**Reaching a set basal-plane product of resistivity and mean free path in LaS (rock salt) by changing the biaxial strain in the (001) plane**

The question is at which biaxial strain in the (001) plane the basal-plane product of resistivity and mean free path of LaS (rock salt) reaches 10.52 ×10⁻¹⁶ Ω m², within 0.05 ×10⁻¹⁶ Ω m². We answer it with PBEsol calculations in GPAW. Only -2, -1, +1 and +2 % are possible settings for a run here.

The first calculation is at +2 %, and it gives 11.74 ×10⁻¹⁶ Ω m². The first run used an end of the available range and gave a value above the target. Only settings on one side remain, so +1 % is run next. It gives 11.30 ×10⁻¹⁶ Ω m². A straight line through the last two runs reaches the target at about −0.8 %. The nearest available setting is −1 %, and it gives 10.67 ×10⁻¹⁶ Ω m². Right direction, too short a step. At −2 %, further on, we get 10.54 ×10⁻¹⁶ Ω m². That is inside the tolerance. No further runs are needed.